**The maximum gap near the Fermi level of point defects in crystals that contain tin: a search for a target value**

The task is to find, among 12 point defects in crystals that contain tin, one whose maximum gap near the Fermi level equals 3.5 eV within 0.1 eV. Calculations with PBE in the unnamed plane-wave code are done one candidate at a time. The table below gives the distance to the site's neighbours of each candidate, taken from earlier calculations.

| candidate | crystal structure | defect | mean distance to neighbours (Å) |
|---|---|---|---|
| Si3Ge2SnN8 | Pm | Hf-doped, cell of 28 atoms | 2.0219 |
| ZnSnO3 | C2/m | Sb-doped, cell of 30 atoms | 2.1502 |
| ZnCdGeSnO6 | R3 | Al-doped, cell of 40 atoms | 1.9516 |
| SnSiO4 | C222_1 | P-doped, cell of 24 atoms | 2.2574 |
| HfSnO4 | I4_1/amd | Sb-doped, cell of 24 atoms | 2.3103 |
| ZrPtSn | half-Heusler | Pb-doped, cell of 48 atoms | 2.8296 |
| BaSnP2O8 | C2/m | 25% Si | 1.6339 |
| Si4Ge5Sn | I-4m2 | Al-doped, cell of 30 atoms | 2.4861 |
| Zn2SiSnO6 | R3 | In-doped, cell of 40 atoms | 2.1322 |
| PtSn2Se2S4 | – | P-doped, sheet, cell of 27 atoms | 2.4371 |
| GeSnO4 | Cmmm | Bi-doped, cell of 24 atoms | 2.1888 |
| Zn2GeSnN4 | Pc | Sb-doped, cell of 32 atoms | 2.0370 |

Among point defects in crystals that contain tin, a larger distance to the site's neighbours mostly goes with a smaller maximum gap near the Fermi level. We use this to guide the search.

First, Al-doped Si4Ge5Sn is calculated. Its maximum gap near the Fermi level is 0.2 eV.

This is too low. The next candidate should have a smaller distance to the site's neighbours. We take BaSnP2O8 with 25% Si, with a distance to the site's neighbours of 1.6339 Å. It gives 3.5 eV.

This is the crystal we were looking for.